Goal: a Young's modulus of 291 GPa, within 10 GPa. Candidates: 9 crystals of space group P4/mmm that contain nitrogen. Method: PET-MAD-S 1.6 in UPET, one candidate per run. The formation energy of every candidate is known from earlier calculations. Here they are.

```
candidate  formation energy (eV/atom)
HfGeN2                         -0.637
CaAg2IN                        -0.327
YScN2                          -2.018
Li5GaTeN2                      -0.576
HfNbCN                         -1.279
RbN3                           -0.215
HfTiCN                         -1.552
Sn2SN                           0.423
ScAlN2                         -1.673
```

The rule for crystals of space group P4/mmm that contain nitrogen is simple. A higher formation energy mostly comes with a lower Young's modulus. So formation energy guides the search.

The first candidate is HfNbCN. Its Young's modulus comes out as 372 GPa. Too high. Next is Li5GaTeN2, whose formation energy is higher (-0.576 eV/atom). The result is 60 GPa. The result is below the target. We pick a crystal with a lower formation energy. This is HfGeN2, at -0.637 eV/atom. It gives 284 GPa. This crystal matches the target. The search ends.